Using SevenNet 0.13.0 with SevenNet-l3i5, the volume per atom is calculated for one candidate at a time, to find which of 10 crystals of space group R3m has a value of 22.69 Å³, within 0.60 Å³. Each candidate's mean atomic mass is known in advance and appears in the table below.

| candidate | mean atomic mass (u) |
|---|---|
| AlAuHgO4 | 70 |
| CoIrRu2Si8 | 56 |
| TiCrNi2Sb2 | 77 |
| Co4Ni2Rh | 65 |
| In2AsN | 80 |
| Mo2Si5C7 | 30 |
| Hg2TeSe | 152 |
| Ag2Sn2C3 | 70 |
| ScInCd3O6 | 54 |
| Ga7Sb2As5 | 79 |

For crystals of space group R3m, previous calculations suggest that a higher mean atomic mass usually goes together with a larger volume per atom. The search made use of this trend. The first calculation is for AlAuHgO4 and gives 13.05 Å³. Since the result is below the target, a crystal with a higher mean atomic mass is chosen next. This is In2AsN, whose mean atomic mass is 80 u, and it gives 21.79 Å³. The value is too low. The next choice is therefore Hg2TeSe, which has a higher mean atomic mass of 152 u, and its result is 33.96 Å³. Since no untried candidate has a mean atomic mass between 80 u and 152 u, which is where the results and the search rule place the wanted crystal, the search ends without a result. In2AsN came closest, with 21.79 Å³.